## Selection of a crystal by electron affinity from films that contain carbon

Among 8 films that contain carbon, one with an electron affinity of 3.157 eV, within 0.100 eV, is sought. The electron affinity is calculated for one candidate after another with RPBE in GPAW 26.7.0. Prior to these calculations, the structures had been relaxed with PBEsol. The candidates are listed below together with their band gap, taken from earlier calculations.

| candidate | crystal structure | film | band gap (eV) |
|---|---|---|---|
| TaSi3C4(11-20) | P3m1 | 6.3 Å | 0.463 |
| SnGeSiC(11-20) | P3m1 | 3.7 Å | 0.791 |
| BPC2(110) | P222_1 | 14.3 Å | 0.425 |
| TiSiC2(11-20) | P3m1 | 9.7 Å | 0.964 |
| BaCSNCl(010) | P2_1/m | 9.1 Å | 4.064 |
| SiC(10-10) | wurtzite | 5.3 Å, H-capped | 3.455 |
| SiC2(11-20) | P-3m1 | 4.4 Å | 0.187 |
| Si5Ge2C3(100) | C2 | 15.3 Å | 0.425 |

For films that contain carbon, a larger band gap has mostly been found together with a smaller electron affinity. The next candidate is chosen on this basis.

For SiC(10-10), taken first, the electron affinity is found to be 1.548 eV. The value lies below the target. The next candidate, TiSiC2(11-20), has a smaller band gap (0.964 eV) and yields 3.140 eV. The target is met by this crystal, so no further candidates are examined.